The question addressed here is what pressure gives Ni3PtSi2Ge2 (Pm) a density of 8.997 g/cm³, within 0.020 g/cm³. It is answered by a sequence of SevenNet-l3i5 calculations in SevenNet 0.13.0. Calculations are available only at the following settings: 0, 1.5, 3 and 6 GPa.

Starting at 0 GPa, the value obtained is 8.651 g/cm³.

So far the result is too low. It is known that pressure raises the density. The search therefore moves to 3 GPa, which yields 8.823 g/cm³.

A linear estimate based on the last two results places the target near 6.0 GPa. The closest setting that can be used is 6 GPa, and it yields 8.984 g/cm³.

This value meets the target of 8.997 g/cm³ within the tolerance, which concludes the search.